Among 14 crystals that contain cadmium, the aim was a longitudinal speed of sound of 4.195 km/s to within 0.100 km/s. Each candidate was calculated in turn with PBEsol in the unnamed plane-wave code. Each candidate's mean nearest-neighbour distance, taken from earlier calculations, is given in the table.

```json
[
  {"candidate": "Zn2Cd4Te3S3", "structure": "C2", "mean nearest-neighbour distance (Å)": 2.5074},
  {"candidate": "CdHgS2", "structure": "Cm", "mean nearest-neighbour distance (Å)": 2.5294},
  {"candidate": "Zn3CdSiSnO8", "structure": "R3m", "mean nearest-neighbour distance (Å)": 1.8935},
  {"candidate": "In2CdSiO6", "structure": "R-3", "mean nearest-neighbour distance (Å)": 1.9142},
  {"candidate": "CdSnAs2", "structure": "I-42d", "mean nearest-neighbour distance (Å)": 2.6262},
  {"candidate": "CdAu2GeTe4", "structure": "I-42m", "mean nearest-neighbour distance (Å)": 2.6895},
  {"candidate": "Zn2Cd4SeS5", "structure": "P3m1", "mean nearest-neighbour distance (Å)": 2.4377},
  {"candidate": "Zn2CdTe2Se", "structure": "Cm", "mean nearest-neighbour distance (Å)": 2.5436},
  {"candidate": "Cd6Se5S", "structure": "P31m", "mean nearest-neighbour distance (Å)": 2.5869},
  {"candidate": "MgCd5Se3S3", "structure": "P3m1", "mean nearest-neighbour distance (Å)": 2.5434},
  {"candidate": "K4CdAs2", "structure": "R-3m", "mean nearest-neighbour distance (Å)": 2.9726},
  {"candidate": "CdPtTeSe", "structure": "P4/mmm", "mean nearest-neighbour distance (Å)": 2.7642},
  {"candidate": "SrCaCd4P4", "structure": "C2/m", "mean nearest-neighbour distance (Å)": 2.6797},
  {"candidate": "TaGaCd2P4", "structure": "Pmm2", "mean nearest-neighbour distance (Å)": 2.3945}
]
```

Among crystals that contain cadmium, earlier results had shown that the longitudinal speed of sound was mostly lower where the mean nearest-neighbour distance was larger. We used this to pick candidates.

The first candidate was Cd6Se5S, with a longitudinal speed of sound of 3.649 km/s.

This was too low, so the next candidate had a smaller mean nearest-neighbour distance: TaGaCd2P4, at 2.3945 Å. It gave 4.201 km/s.

With this result the crystal was identified, and the search was complete.